One candidate at a time, the minimum direct gap of 8 crystals of space group P3m1 is calculated with PBE in ABINIT until one comes to 0.61 eV, within 0.08 eV. The table lists the formation energy of every candidate, taken from earlier calculations.

```
candidate   formation energy (eV/atom)
ScAlInN3                        -0.836
MgZn5Cd2S8                      -0.830
Al3Sb2P                         -0.251
Cd6Se5S                         -0.627
YAl4GaN6                        -1.133
YScInN3                         -1.071
Mg3Se2S                         -1.305
ZnSiN2                          -0.454
```

Trend from earlier results, limited to crystals of space group P3m1: higher formation energy, mostly smaller minimum direct gap. Candidates are picked accordingly. First calculated: Mg3Se2S, at 2.58 eV. Since the value is above the target, a candidate with a higher formation energy follows: Cd6Se5S, at -0.627 eV/atom. Result: 0.57 eV. This is the crystal that was looked for, after two runs.